## Search over biaxial strain in the (001) plane for a chosen density of BaSrTi2O6 (P4mm)

This entry records a search over biaxial strain in the (001) plane for BaSrTi2O6 (P4mm). The target is a density of 5.563 g/cm³, within 0.007 g/cm³, and each run is a PBEsol calculation in VASP 6.6.1. The available runs cover -0.8, 0, +0.8 and +1.6 % and nothing in between.

Starting at 0 %, I obtain 5.657 g/cm³.

With the value too high, I used what is known from physics: stretching a crystal usually lowers its density. That pointed me to +1.6 %, and the run gave 5.563 g/cm³.

This result meets the target within the tolerance, and two runs were enough.